It is to be determined at which share of S replaced by Se the mean nearest-neighbour distance of Li3PS4 (I-42m) reaches 2.1875 Å, within 0.0070 Å. This is answered by calculations with PBE+D3(BJ) in CP2K 2026.2. No setting other than 0, 25, 50, 75 and 100 % can be used in a run.

A first calculation at 50 % yields 2.2382 Å.

Because a single run gives no indication of how the setting should be changed to lower the value, a second run is performed at 75 %. The result is 2.2526 Å.

To reverse the last change, which led away from the target, the next run is placed at 25 %. The result is 2.2014 Å.

A linear estimate places the target at about 11 %. Since 0 % is the nearest setting available, the next run is made there, with a result of 2.1835 Å.

This result is accepted as within the tolerance, and the search is concluded.